### Choosing the biaxial strain in the (001) plane for a desired strain normal to the plane in GeSn (Cm)

At which biaxial strain in the (001) plane does the strain normal to the plane of GeSn (Cm) come to −0.94 %, within 0.10 %? This is determined here with PBE calculations carried out in SIESTA 5.4.2. For this question, the available settings are -1, -0.5, +0.5 and +1 %. Runs at any setting in between cannot be made.

As a starting point, a run at −0.5 % yields 0.47 %. So far the value is too high. Since a crystal that is stretched in a plane usually gets thinner across it, the next setting should lie on the side that corrects this, and +1 % was chosen. It gave −1.01 %. This is close enough to the target to end the search, which took two runs in total.